Calculations with PET-OMat-S+D3(BJ) in UPET were run to find the biaxial strain in the (10-10) plane that brought the density of NaFeN (P6_3mc) to 4.05 g/cm³ within 0.01 g/cm³. Only the settings -1, -0.5, 0, +0.5 and +1 % were available for runs.

The first run, at -0.5 %, gave 4.12 g/cm³. It was known that stretching a crystal usually lowers its density. As the current value was too high, the search moved to 0 %, which gave 4.10 g/cm³. A linear estimate from the last two results put the target at about +1.25 %. The run was made at +1 %, the closest setting, and gave 4.05 g/cm³. The result met the target of 4.05 g/cm³ within the tolerance, so no further runs were made.